We sought the thickness of a film with (11-20) faces at which the mean nearest-neighbour distance of ZnGeN2 (R3m) reaches 1.8207 Å, within 0.0010 Å, using r2SCAN calculations in the unnamed code. No setting other than 4.8, 6.4, 8.1 and 9.7 Å is accessible to the calculations.

A first calculation at 8.1 Å yielded 1.8428 Å.

Since one run alone gives no direction and the value was too high, a second run followed at 9.7 Å. It yielded 1.8437 Å.

The last change moved away from the target. We therefore turned to 4.8 Å, on the other side, and obtained 1.8209 Å.

This meets the tolerance. In total, the search required three runs.